The goal is a minimum direct gap of 4.80 eV, within 0.10 eV, among 13 crystals of space group R3m. We calculate candidates one by one with PBEsol in VASP 6.6.1.

For each candidate we already know the mean atomic mass, as listed below.

```
candidate     mean atomic mass (u)
MgZn6O7                         38
Zn4PbTe4Se                     106
YVNi2Sn2                        82
Al5Ga2Sb2As5                    64
Al3InAs4                        62
Ga3AlAs4                        67
Al3In2Sb5                       92
YSc2InN4                        44
MgAlInO4                        33
Si3GeO8                         24
Al3BAs4                         49
LuGaO3                          59
MgCd3Se2S2                      73
```

For crystals of space group R3m, earlier results link a higher mean atomic mass to a smaller minimum direct gap in most cases, and we pick candidates accordingly. We start with YSc2InN4, which gives 1.48 eV. The result is too low. Next comes Si3GeO8, whose mean atomic mass is lower at 24 u, and it yields 4.76 eV. The search therefore ends with this crystal as the one we are looking for.